## Co (fcc): the thickness of a film with (110) faces that gives a wanted net spin moment per atom

At which thickness of a film with (110) faces does the net spin moment per atom of Co (fcc) reach 1.678 μB, within 0.005 μB? Calculations with PBE in FLEUR MaX-R8.1 answer this. These calculations use structures relaxed with PBEsol. Runs are available only at 3.7, 6.1, 8.6 and 11 Å.

The run at 8.6 Å comes first and gives 1.688 μB. The value is too high. With only one point, the direction is unclear, so we try 6.1 Å, which gives 1.716 μB. The step went astray. At 11 Å, on the other side, the result is 1.675 μB. This lies close enough to the target of 1.678 μB, and the search is complete after three runs.

All runs, in the order made:

\begin{tabular}{lr}
\hline
thickness (Å) & net moment per atom (μB) \\
\hline
8.6 & 1.688 \\
6.1 & 1.716 \\
11 & 1.675 \\
\hline
\end{tabular}